Goal: a maximum zone-centre phonon frequency without LO shift of 722.67 cm⁻¹, within 20.00 cm⁻¹. Candidates: 10 crystals of space group P4/mmm. Method: CHGNet 0.3.0 in the chgnet package, one candidate per run.

Each candidate has a known bulk modulus from earlier calculations. See the table.

| candidate | bulk modulus (GPa) |
|---|---|
| SrTiFe2O6 | 183 |
| La3Al2FeO9 | 178 |
| BaCoCO2 | 124 |
| LaPrV2O6 | 161 |
| BaSnSO2 | 104 |
| KZr2BiO6 | 153 |
| MoTe2O9 | 169 |
| SrCoCO2 | 147 |
| CaCoCO2 | 145 |
| KScSn2O6 | 162 |

We choose by bulk modulus. For crystals of space group P4/mmm, a higher bulk modulus has mostly gone with a higher maximum zone-centre phonon frequency without LO shift.

The calculation for BaCoCO2 comes first. It gives a maximum zone-centre phonon frequency without LO shift of 402.62 cm⁻¹. The value is too low. A higher bulk modulus should help, so we try KScSn2O6 (162 GPa). It gives 816.71 cm⁻¹. Draw a straight line through the last two results. It meets the target at a bulk modulus of about 153 GPa. So we try KZr2BiO6, whose bulk modulus is 153 GPa. It gives 715.12 cm⁻¹. So this is the crystal we wanted. It meets 722.67 cm⁻¹.